Which of 14 crystals of space group P6_3/mmc that contain chlorine has a density of 6.0 g/cm³, within 0.1 g/cm³? We answer this by calculating candidates one by one with PBE in VASP 6.6.1.

The mean atomic mass of each candidate is already known and is listed below.

\begin{tabular}{lr}
\hline
candidate & mean atomic mass (u) \\
\hline
VAgCl3 & 53.0 \\
RbCl3 & 48.0 \\
SnBrCl3 & 61.0 \\
NbAgCl3 & 61.4 \\
Ge3Cl & 63.3 \\
In3Cl & 95.0 \\
NiCl & 47.1 \\
AgPdCl3 & 64.1 \\
ZnCl3 & 42.9 \\
Ti2Cl & 43.7 \\
Sn3Cl & 97.9 \\
LiCuCl3 & 35.4 \\
KCl & 37.3 \\
Cl & 35.5 \\
\hline
\end{tabular}

Earlier results help here. Among crystals of space group P6_3/mmc that contain chlorine, those whose mean atomic mass is higher mostly have a density that is higher, and this guides the choice.

A first calculation for SnBrCl3 yields a density of 3.3 g/cm³.

That falls short, so a crystal with a higher mean atomic mass is next. For Sn3Cl, with a mean atomic mass of 97.9 u, we find 6.0 g/cm³.

This crystal is the one we were looking for, found after two runs.